This brief looks for the strain along [1-100] under uniaxial stress at which SnSe2 (CdI2 type) has a band gap of 0.760 eV, to within 0.008 eV. The calculations use GAM and are run with VASP 6.6.1. The crystal structures had been relaxed with r2SCAN+D3(BJ) before these calculations. For reference, the available settings are 0, +0.75, +1.5 and +2.25 %, and no others.

At 0 %, the first calculation yields 0.776 eV. A value above the target at the outermost setting leaves settings on one side only. The next, +0.75 %, yields 0.734 eV. No setting meets the target of 0.760 eV. The neighbouring settings 0 % and +0.75 % give results on either side of it, and both fall outside the tolerance. Of these, 0 % comes closest at 0.776 eV. Interpolating linearly, the target would be reached at about +0.29 %.